The aim is to find the strain along [100] under uniaxial stress at which the volume per atom of ZrAl2Sn (Pmm2) reaches 20.12 Å³, within 0.02 Å³. This is determined by calculations with PET-OMat-S in UPET 0.3.1. Calculations are available only at the following settings: -2, -1, 0, +1 and +2 %.

A first calculation at +2 % gives 20.57 Å³.
It is known that stretching a crystal usually gives it more volume. As the value was too high, the search moved to +1 %, and the result was 20.52 Å³.
The last change moved toward the target but fell short, so the next run is at 0 %, further in the same direction. It gives 20.37 Å³.
From a straight line through the two latest runs, the target lies at about -1.7 %. The nearest setting available is -2 %. It gives 20.13 Å³.
With 20.13 Å³ at -2 %, the target of 20.12 Å³ is met. In total, four runs were made.

The runs described above are given in the table below in chronological order.

\begin{tabular}{lr}
\hline
strain (\%) & volume per atom (Å³) \\
\hline
2 & 20.57 \\
1 & 20.52 \\
0 & 20.37 \\
-2 & 20.13 \\
\hline
\end{tabular}